# Finding the biaxial strain in the (100) plane that gives TiNbAl6 (C2/m) a chosen in-plane stress

For TiNbAl6 (C2/m) we are looking for the biaxial strain in the (100) plane that gives an in-plane stress of -3.2 GPa, with a tolerance of 0.6 GPa. The calculations use LDA in VASP. The list of possible settings is short: -2, -1, +1 and +2 %. Nothing outside that list can be run.

At +1 %, our first calculation comes out at 3.0 GPa.

The value so far is too high. We know that more stretching needs more tensile stress, so the next setting should be on the side this points to. That is -1 %, and it gives -3.3 GPa.

This is close enough to -3.2 GPa, and we can stop after two runs.

Interpolating between the runs, the value of exactly -3.2 GPa would sit at about -0.97 %.